At what pressure does the lattice parameter b of TaMo5N6 (C2/m) come to 2.839 Å, within 0.001 Å? The runs below, done with PBEsol in VASP 6.6.1, answer this. Keep in mind that we can run it at 0, 2, 4 and 6 GPa, and at no other setting.

The first setting tried was 0 GPa, and it gave 2.845 Å. The value so far is too high. Since pressure usually shortens the lattice parameters, the next setting belongs on the side that corrects this, so I tried 2 GPa, which gives 2.839 Å. That meets the target within the tolerance, so there was no need to go further. In all, the search used two runs.